Task: find the biaxial strain in the (0001) plane at which the minimum direct gap of ScGa2InO6 (R3) reaches 2.76 eV, within 0.02 eV. Calculations use PBE in GPAW. The input structures had already been relaxed using PBEsol. We can run at 0, +0.75, +1.5 and +2.25 % and at no other setting.

At 0 %, the first calculation gives 3.05 eV. Run one was made at an extreme setting and came out too high. That leaves settings on one side only. +0.75 % is next, with a result of 2.90 eV. The last two points, joined by a straight line, hit the target near +1.45 %. Next run: +1.5 %. Result: 2.75 eV. The target was 2.76 eV. This result is within the tolerance, so the search stops.

The runs above are summarized in the table below, oldest first.

```
strain (%)	minimum direct gap (eV)
0	3.05
0.75	2.90
1.5	2.75
```